For Zn2SiSnO6 (R3), the lattice parameter c depends on the share of Zn replaced by Mg. The aim is a lattice parameter c of 13.761 Å, within 0.006 Å. We calculate it with rigid-ion Morse in LAMMPS 22 Jul 2025. Runs are possible at 0, 25, 50, 75 and 100 %, and at no other setting.

A first calculation at 75 % yields 13.855 Å. The value is too high, but one run gives no direction. A further run at 50 % is needed. It yields 13.822 Å. A straight line through the last two runs reaches the target at about 4 %. The nearest available setting is 0 %. It gives 13.764 Å. This lies within the tolerance of the target, so the search ends.

All runs are collected in the following table. They appear in the order of calculation.

```
share replaced (%)   c (Å)
75                  13.855
50                  13.822
0                   13.764
```